We asked at which pressure the lattice parameter c of AlGa3O6 (Cm) reaches 5.902 Å, to within 0.007 Å, and answered this with GFN1-xTB calculations in tblite 0.8.0. The setting can take only the values 0, 2, 4 and 8 GPa, and no other values were available for the calculations.

The first run, at 0 GPa, gives 5.916 Å.

Our value is too high. We know that pressure usually shortens the lattice parameters, so the next setting to try is 4 GPa, and it yields 5.849 Å.

The results at 0 GPa and 4 GPa bracket the target. A run at 2 GPa, in between, yields 5.881 Å.

None of the settings reaches the target of 5.902 Å within the tolerance. It lies between the results for the neighbours 0 GPa and 2 GPa. Of these, 0 GPa is closer, giving 5.916 Å, and a straight line between the two results reaches the target at about 0.8 GPa.